**Selecting among crystals that contain indium a crystal with a chosen minimum direct gap**

This section shows how to search a set of 9 crystals that contain indium for a minimum direct gap of 3.992 eV, within 0.080 eV. The minimum direct gap of each candidate is calculated in turn with PBE0@PBE in GPAW. The crystal structures used here had previously been relaxed with PBE. For every candidate the mean atomic mass is already known, as listed in the following table.

```
candidate  structure  mean atomic mass (u)
AlGaIn2N4         Pm                  47.8
Ga2InBiO6         R3                  55.9
In2GeSnO7         Cm                  48.5
In2Si2O7        C2/m                  36.2
Al4GaInN6         Cm                  31.4
InP             R-3m                  72.9
Na3In2Cl5       C2/m                  47.6
InB2N3            Cm                  29.7
YGa4InN6          Cm                  47.2
```

It helps to know a trend seen in earlier results for crystals that contain indium: a higher mean atomic mass usually comes with a smaller minimum direct gap. We rely on this trend when picking candidates.

Our starting candidate is AlGaIn2N4, whose minimum direct gap is found to be 2.506 eV. The result lies below the target. We therefore turn to InB2N3, which has a lower mean atomic mass of 29.7 u, and obtain 4.388 eV. Assuming a straight line through the two most recent points, the target should correspond to a mean atomic mass of about 33.5 u. We therefore calculate Al4GaInN6, whose mean atomic mass of 31.4 u is closest, and obtain 4.003 eV. Since the value lies within the tolerance, this is the crystal we set out to find. In total the search required three runs.